# Band gap of NiO2 (P-3m1) as a function of biaxial strain in the (0001) plane

We seek the biaxial strain in the (0001) plane at which NiO2 (P-3m1) has a band gap of 0.874 eV, to within 0.005 eV. The band gap is calculated with PBE using GPAW. These calculations start from structures relaxed with PBE+D3(BJ). Consider only -1, -0.5, 0, +0.5 and +1 %, since runs at any other setting are not possible here.

We begin at 0 % and obtain 0.821 eV.

The value is below the target, and a single point gives no direction. We therefore try -1 %, which gives 0.873 eV. Since this agrees with the target 0.874 eV within the tolerance, the search stops here.